Which of 15 crystals of space group P6/mmm has a density of 10.74 g/cm³, within 0.40 g/cm³? The density is calculated with PBE in VASP, one candidate at a time.

For each candidate, the mean atomic mass is known in advance. It is listed here.

\begin{tabular}{lr}
\hline
candidate & mean atomic mass (u) \\
\hline
La3N & 107.7 \\
TiGa3Se2 & 69.2 \\
B3As4 & 47.4 \\
As2S & 60.6 \\
Si2Bi2Se & 110.6 \\
PtTe2 & 150.1 \\
Na4TiO3 & 23.5 \\
HfH & 89.7 \\
Ca2Pd & 62.2 \\
TiTa2 & 136.6 \\
Si3C & 24.1 \\
RbNa & 54.2 \\
Sb2Se5 & 91.2 \\
PdPt2Se3 & 122.2 \\
MnSi4 & 33.5 \\
\hline
\end{tabular}

Among crystals of space group P6/mmm, a higher mean atomic mass mostly goes with a higher density, according to earlier results. This helps us choose the next candidate.

For the first candidate, Si3C, we obtain a density of 3.17 g/cm³.

Too low. We therefore choose Si2Bi2Se, whose mean atomic mass is higher (110.6 u), and find 6.29 g/cm³.

The result is below the target. The next candidate should have a higher mean atomic mass, so we take PtTe2 (150.1 u) and obtain 10.54 g/cm³.

That matches the target of 10.74 g/cm³, and the search is complete.